Locating a chosen net spin moment per atom within crystals that contain manganese

Which of 8 crystals that contain manganese has a net spin moment per atom of 0.904 μB, within 0.020 μB? To answer this, I calculated the net spin moment per atom of one candidate after another with PBE in CP2K. The crystal structures had been relaxed with rev-vdW-DF2 before these calculations. Each candidate's density of states near the Fermi level was already available from earlier calculations. I list them here.

| candidate | structure | DOS within 0.2 eV of the Fermi level (states/eV per atom) |
|---|---|---|
| Mn3GeO4 | Cm | 0.37 |
| Mn3Te4 | R-3m | 0.69 |
| MnPTe3 | C2/m | 0.55 |
| Mn2P2Te3S3 | Cm | 0.30 |
| MnWP2Br2 | P-6m2 | 0.37 |
| NbMnSe4 | P-6m2 | 0.68 |
| MnFeSe2 | P-4m2 | 0.56 |
| MnCrCl6 | R3 | 0.67 |

In earlier results for crystals that contain manganese, the ones whose density of states near the Fermi level is higher mostly have a net spin moment per atom that is smaller. This trend, which I apply only within crystals that contain manganese, guided the choice.

The first candidate is Mn3Te4, whose net spin moment per atom comes out as 0.654 μB. Because this is too low, I picked MnFeSe2 next, with a lower density of states near the Fermi level (0.56 states/eV per atom). The calculation yields 0.904 μB. The search therefore ends here, with this crystal as the one sought.